Target: a mean nearest-neighbour distance of 1.9632 Å (within 0.0010 Å) for TaNO (C2/m). The biaxial strain in the (001) plane is varied and each setting is calculated with PBEsol in VASP 6.6.1. The entries for this crystal cover 0, +1, +2 and +3 % and no other settings.

The first run, at +3 %, gives 1.9702 Å.

The last result is too high. As stretching a crystal usually moves its atoms apart, the next candidate is +1 %, whose run gives 1.9549 Å.

Drawing a straight line through the last two runs puts the target near +2.1 %. The closest available setting is +2 %, which gives 1.9627 Å.

The result lies within the tolerance, and the search stops here.